For Si2N2O (Cmc2_1), a band gap of 4.872 eV is targeted, with a tolerance of 0.030 eV. The biaxial strain in the (001) plane is varied, and each setting is calculated with PBEsol in VASP. The search is restricted to 0, +1, +2 and +3 %, since runs are possible at these settings alone.

The first run, at 0 %, gives 4.936 eV. The first run was made at an extreme setting. Its result was too high. This left only the settings on one side as candidates. The next choice was +2 %, which gave 4.660 eV. Since the results at 0 % and +2 % bracket the target, +1 % is chosen next. It yields 4.798 eV. The settings 0 % and +1 % are adjacent in the available range. The target, 4.872 eV, falls between their results. Neither result is within the tolerance, so no setting meets the target. The nearest result comes from 0 % and is 4.936 eV. Linear interpolation between the two places the target at about +0.5 %.